Which of 13 crystals that contain sulfur has a density of 5.90 g/cm³, to within 0.20 g/cm³? We calculate the density one candidate at a time with LDA in the unnamed plane-wave code. The mean atomic mass is already known for every candidate and is listed below.

\begin{tabular}{lrr}
\hline
candidate & structure & mean atomic mass (u) \\
\hline
H6C2SO & P2\_1/c & 7.81 \\
BaS & zinc blende & 84.70 \\
PtS2 & CdI2 type & 86.40 \\
Sb2S3 & Pnma & 67.94 \\
LaS & rock salt & 85.48 \\
PbS & WC type & 119.63 \\
Cu2ZnSnS4 & I-4 & 54.93 \\
HgS & rock salt & 116.33 \\
BaZrS3 & Pnma & 64.95 \\
YS & rock salt & 60.48 \\
CdS & rock salt & 72.23 \\
SnS2 & CdI2 type & 60.94 \\
ZnS & rock salt & 48.72 \\
\hline
\end{tabular}

Earlier work on crystals that contain sulfur shows that their densities mostly grow with their mean atomic masses, so the mean atomic mass of a candidate is a fair guide to its density. Our first choice is Cu2ZnSnS4, with a result of 4.85 g/cm³. That falls short. A crystal with a higher mean atomic mass is next, namely Sb2S3 at 67.94 u, giving 4.97 g/cm³. This is too low, so we go to a crystal with a higher mean atomic mass: BaS, whose mean atomic mass is 84.70 u. It gives 3.48 g/cm³. This goes against the rule of thumb, since BaS moved away from the target. The mean atomic mass is clearly not the only factor, and the search goes on. Since the value is too low, we move to HgS, which has a higher mean atomic mass (116.33 u). The result is 9.82 g/cm³. A linear estimate from the last two results places the target near a mean atomic mass of 96.77 u. The closest remaining candidate is PtS2, with 86.40 u. It gives 8.67 g/cm³. This is too high, so we go to a crystal with a lower mean atomic mass: LaS, whose mean atomic mass is 85.48 u. It gives 5.84 g/cm³. The search ends here, since this crystal is the one sought.